## Finding the share of Sc replaced by Y at which Sc2InN3 (Pmmm) reaches a given longitudinal speed of sound

Sc2InN3 (Pmmm): which share of Sc replaced by Y gives a longitudinal speed of sound of 7.35 km/s, to within 0.05 km/s? Calculations with MACE-MPA-0 in MACE 0.3.16 should answer this. Possible settings for the runs: 25, 50, 75 and 100 % only.

Run 1, at 75 %, gives 6.81 km/s. The value is too low, but a single run gives no direction. Tried 50 % next and got 7.35 km/s. That meets the target of 7.35 km/s within tolerance. No further runs needed.